**How the share of Te replaced by Se sets the mean nearest-neighbour distance of AlAgSiTe4 (I-4)**

Suppose we need the mean nearest-neighbour distance of AlAgSiTe4 (I-4) to be 2.55 Å, to within 0.02 Å. At which share of Te replaced by Se does that happen? Calculations with PET-OMAD-S in UPET can tell us. In this tutorial, the only settings we can run are 0, 25, 50, 75 and 100 %.

Starting at 50 %, the result is 2.44 Å. Too low so far. One run is not enough to tell the direction, so the next calculation is at 0 %, giving 2.59 Å. A straight line through the last two runs reaches the target at about 13 %. The nearest available setting is 25 %, which gives 2.47 Å. Neighbouring settings 0 % and 25 % bracket the target of 2.55 Å, yet neither comes within the tolerance, so no setting works here. Of the two, 0 % comes closest, giving 2.59 Å. Drawing a straight line between the two results, we would reach the target at about 8 %.